Setting the mean nearest-neighbour distance of InP (wurtzite) by strain along [1-100] under uniaxial stress

For InP (wurtzite), the strain along [1-100] under uniaxial stress is sought that brings the mean nearest-neighbour distance to 2.572 Å, within 0.002 Å, using SevenNet-l3i5 calculations in SevenNet 0.13.0. Calculations are available only at -1.6, -0.8, 0, +0.8 and +1.6 %.

A first calculation at 0 % returns 2.576 Å.

So far the result is too high. Because stretching a crystal usually moves its atoms apart, the search moves to -0.8 %. The result there is 2.566 Å.

No available setting reaches 2.572 Å within tolerance. The target lies between the results for -0.8 % and 0 %, and 0 % is the closer, at 2.576 Å. A linear estimate places the target at about -0.32 %.